Calculations with PBEsol in VASP were used to find the biaxial strain in the (0001) plane at which the in-plane stress of AlGa2InO6 (R3) came to -6.10 GPa, to within 1.00 GPa. Runs were available for -2.4, -1.2, +1.2 and +2.4 %, and only for these.

The first run, at +2.4 %, gave 9.79 GPa. The result up to this point was too high, and more stretching needs more tensile stress. The search accordingly moved to +1.2 %, where the value was 5.07 GPa. The straight line through the last two points crossed the target at about -1.6 %. At -1.2 %, the nearest setting, the result was -5.42 GPa. This lay close enough to -6.10 GPa, and the search was ended after three runs.